I looked for the pressure that brings the volume per atom of TiSi2C3 (P3m1) to 10.4 Å³, within 0.1 Å³, using PBEsol in VASP 6.6.1 and trying one setting after another. Runs are possible only at 0, 5, 10, 15 and 20 GPa, so that is the set of settings to choose from.

I started at 0 GPa and got 10.7 Å³. Since the value was too high and pressure lowers the volume per atom, the sensible next step was 10 GPa. It gave 10.2 Å³.

A linear estimate from the last two runs gives roughly 6.0 GPa, and since 5 GPa is the nearest available setting, I ran that and obtained 10.4 Å³. Since this lies within the tolerance, the search was complete after three runs.